## Finding the biaxial strain in its plane at which V2TeSe3 (single layer) reaches a target mean nearest-neighbour distance

Goal: find the biaxial strain in its plane that gives V2TeSe3 (single layer) a mean nearest-neighbour distance of 2.5128 Å, to within 0.0020 Å. Method: PBE in Quantum ESPRESSO. The setting is limited to a fixed set. It can take -2.4, -1.2, 0, +1.2 and +2.4 %, and nothing in between.

At -1.2 %, the first run gives 2.5237 Å.

The value so far is too high. Since stretching a crystal usually moves its atoms apart, the next setting is -2.4 %. It gives 2.5121 Å. This is within the tolerance. The search ends after two runs.